**Search over strain along [001] under uniaxial stress for a given volume per atom in Na2CaOF2 (P4/mmm)**

PBE calculations in ABINIT 10.8.3 are used to find at which strain along [001] under uniaxial stress the volume per atom of Na2CaOF2 (P4/mmm) equals 16.943 Å³, within 0.006 Å³. Calculations can be carried out only at the following settings: -0.5, 0, +0.5 and +1 %.

The search starts at +0.5 %, which gives 17.023 Å³. Because stretching a crystal usually gives it more volume, a value that is too high indicates which side to search next. The choice is 0 %, giving 16.984 Å³. The last two runs, joined by a straight line, put the target near -0.53 %. -0.5 % is the closest available setting and gives 16.945 Å³. This meets the target of 16.943 Å³ within the tolerance, and no further runs are needed after three runs.